At which pressure does the volume per atom of Sn (diamond) reach 29.52 Å³, within 0.50 Å³? Calculations with LDA in the unnamed plane-wave code answer this. The available settings are limited to -2, -1, 0, 0.9, 2.1, 4.5, 9, 22.5 and 30 GPa.

Starting at 22.5 GPa gives a value of 26.04 Å³.

It is known that pressure lowers the volume per atom. The value so far being too low, 0.9 GPa was chosen next and gave 33.27 Å³.

A straight line through the last two runs reaches the target at about 12.10 GPa. The nearest available setting, 9 GPa, gives 29.42 Å³.

This meets the target of 29.52 Å³ within the tolerance, and the search stops after three runs.

All runs are listed below in the order in which they were carried out.

```
pressure (GPa)  volume per atom (Å³)
22.5                           26.04
0.9                            33.27
9                              29.42
```